Which share of In replaced by Al brings the mean nearest-neighbour distance of In4Sb3As (P-43m) to 2.6369 Å, within 0.0080 Å? PBEsol calculations in VASP are made at several settings to find out. Runs are available only at 0, 25, 50, 75 and 100 %.

The first run, at 100 %, gives 2.5672 Å.

With the extreme setting, the first result was too low. The search therefore continued on the one remaining side with 75 %, which gave 2.5903 Å.

By a straight line through the two latest values, the target lies at about 25 %. At 25 %, the nearest setting, the result is 2.6399 Å.

The value is close enough to the target, so no further run is needed. The search took three runs.